**A target maximum instantaneous d-shell moment among crystals of space group P4/mmm**

The question is which of 9 crystals of space group P4/mmm has a maximum instantaneous d-shell moment of 1.276 μB, within 0.070 μB. I calculated the maximum instantaneous d-shell moment with PBEsol+DMFT in w2dynamics, one candidate at a time. The crystal structures were relaxed beforehand with a different method, r2SCAN. The calculations assume a paramagnet at 600 K.

For each candidate, the maximum lasting d-shell moment is already available from earlier calculations:

```
candidate,max. lasting moment of a d shell (μB)
FeNi,2.243
Mn4Al5Co,2.563
CrIr,0.557
CoNiPt2,1.595
Rh2WMo,0.054
K2PdCl4,0.011
TaVAl6,0.148
SrCrO2,3.816
AlGaRu2,0.149
```

For crystals of space group P4/mmm, earlier results suggest that those with a larger maximum lasting d-shell moment mostly have a larger maximum instantaneous d-shell moment too. That helps narrow down which candidate to try.

1. First up: CrIr, with a maximum instantaneous d-shell moment of 2.126 μB.
2. That's too high, so next is a crystal with a smaller maximum lasting d-shell moment: Rh2WMo, at 0.054 μB. It gives 1.777 μB.
3. Too high. Moving to a smaller maximum lasting d-shell moment, the next candidate is K2PdCl4 (0.011 μB), which gives 0.806 μB.

After three runs, I have to report that the search came up empty. The results and the search rule both point to a maximum lasting d-shell moment somewhere between 0.011 μB and 0.054 μB, and there's no untried candidate in that interval. K2PdCl4's value of 0.806 μB was the nearest we got.